## Searching crystals of space group R3m that contain phosphorus for a given maximum zone-centre phonon frequency without LO shift

Question: which of 13 crystals of space group R3m that contain phosphorus has a maximum zone-centre phonon frequency without LO shift of 487.9 cm⁻¹, within 20.0 cm⁻¹? The maximum zone-centre phonon frequency without LO shift is calculated with PET-MAD-S 1.6+D3(BJ) in UPET, one candidate at a time.

Earlier calculations give the mean nearest-neighbour distance of each candidate:

```
candidate,mean nearest-neighbour distance (Å)
AlGa3In3P7,2.3882
SnPbBiP,2.6684
Al5AsP4,2.3668
Al2Ga5As5P2,2.4025
In7Sb4P3,2.6492
Al7GaP8,2.3570
GaBP2,2.0652
SnPbP2,2.5576
SnPbSbP,2.6421
In2AsP,2.5656
SnPbAsP,2.5856
B7Sb4P3,2.0670
Al2AsP,2.3845
```

The choice rests on earlier results for crystals of space group R3m that contain phosphorus. In these, the maximum zone-centre phonon frequency without LO shift mostly falls as the mean nearest-neighbour distance rises. Start with SnPbAsP. Result: 369.6 cm⁻¹. Since the result is too low, the next candidate has a smaller mean nearest-neighbour distance. This is Al2Ga5As5P2, with 2.4025 Å. Its result: 413.4 cm⁻¹. Draw a straight line through the last two results. The target falls at a mean nearest-neighbour distance of roughly 2.0911 Å. Next: B7Sb4P3, with 2.0670 Å. It gives 790.3 cm⁻¹. From the last two results, a straight line gives a mean nearest-neighbour distance of about 2.3362 Å. The candidate Al7GaP8, at 2.3570 Å, is nearest. It gives 487.9 cm⁻¹. This crystal matches the target 487.9 cm⁻¹. The search stops after four runs.